# Finding the biaxial strain in the (001) plane that gives SiSn3C4 (P-43m) a chosen density

This section searches for the biaxial strain in the (001) plane that gives SiSn3C4 (P-43m) a density of 6.127 g/cm³, within 0.010 g/cm³, using LAK in VASP. The workflow can run calculations only at -1.6, -0.8, 0, +0.8 and +1.6 %.

At -1.6 %, the first calculation gives 6.186 g/cm³. So far the result is too high, and stretching a crystal usually lowers its density. The search therefore moves to -0.8 %, on the side that corrects this, and obtains 6.124 g/cm³. Since this is close enough to 6.127 g/cm³, within the tolerance, no further runs are needed. The search took two runs in total.